**Screening of films with (11-20) faces for a target ionisation energy**

Which of 9 films with (11-20) faces has an ionisation energy of 3.836 eV, within 0.090 eV, is examined here with r2SCAN in VASP 6.6.1, the ionisation energy being calculated for one candidate at a time. Prior to these calculations, the structures were relaxed with PBEsol.

As a starting point, the band gap of each candidate, as determined in earlier calculations, is shown below.

```
candidate        crystal structure             film  band gap (eV)
Ge2Sn(11-20)                 P-3m1  4.2 Å, H-capped          1.926
TiAlN2(11-20)                 P3m1            6.3 Å          0.668
Cd5SeS4(11-20)                 R3m            4.2 Å          2.446
CaAlAs(11-20)                 P3m1            4.0 Å          0.767
SrZn2Sb2(11-20)              P-3m1            9.0 Å          0.967
K4HgP2(11-20)                 R-3m            8.4 Å          0.693
Al2AsP(11-20)                  R3m           11.8 Å          1.398
CoAgO2(11-20)                 R-3m            8.5 Å          0.507
Si3Ge(11-20)                   R3m  9.7 Å, H-capped          1.258
```

Earlier results indicate that, within films with (11-20) faces, the ionisation energy mostly rises with the band gap: those with a larger band gap have a higher ionisation energy. The search was directed on this basis. For Cd5SeS4(11-20), the first crystal calculated, the ionisation energy comes out as 6.122 eV. This result is too high, so a crystal with a smaller band gap is taken next: Si3Ge(11-20), with a band gap of 1.258 eV. It gives 4.768 eV. The value is too high, and K4HgP2(11-20), having a smaller band gap of 0.693 eV, is therefore examined. It gives 2.832 eV. A linear estimate from the two most recent results suggests a band gap of roughly 0.986 eV. The closest candidate left is SrZn2Sb2(11-20), at 0.967 eV, which yields 3.906 eV. This crystal is therefore the one that was sought, and the search was concluded after four runs.